A search among crystals that contain oxygen for a prescribed maximum atomic spin moment

Using CP2K at the PBEsol level, we calculate the maximum atomic spin moment of 15 crystals that contain oxygen one at a time until a value of 0.74 μB, within 0.10 μB, is found. The calculations employ structures relaxed in advance with PBE.

Previously computed values of the density of states near the Fermi level are collected for all candidates in the following table.

| candidate | structure | DOS within 0.2 eV of the Fermi level (states/eV per atom) |
|---|---|---|
| Sr2HfRuO6 | I4/m | 0.3 |
| HfV2O6 | P-3m1 | 0.6 |
| CdCoO3 | R-3 | 0.5 |
| CaHfRu2O6 | R32 | 0.5 |
| CaFeO2 | P4/mmm | 0.4 |
| Y2MnAlO6 | R-3 | 0.4 |
| TiNbO4 | I-4m2 | 0.6 |
| TaMoO4 | Cmmm | 0.9 |
| SrRuO3 | Imma | 1.1 |
| LaTiO3 | P3m1 | 0.5 |
| La2TiMnO6 | P4/mmm | 0.3 |
| Li2NbOsO6 | R3 | 0.4 |
| Ti2NbPbO6 | R32 | 0.6 |
| Ba2MoPbO6 | P4/mmm | 0.4 |
| NbVO4 | Cmmm | 0.6 |

Earlier results for crystals that contain oxygen indicate that those with a higher density of states near the Fermi level mostly have a smaller maximum atomic spin moment, and this trend guides the choice of candidates.

1. The search starts with TiNbO4, yielding 0.53 μB.
2. The result is below the target, so CaHfRu2O6, with a lower density of states near the Fermi level of 0.5 states/eV per atom, is calculated next and gives 0.73 μB.

As this matches the target within the tolerance, the crystal sought has been found and the search terminates.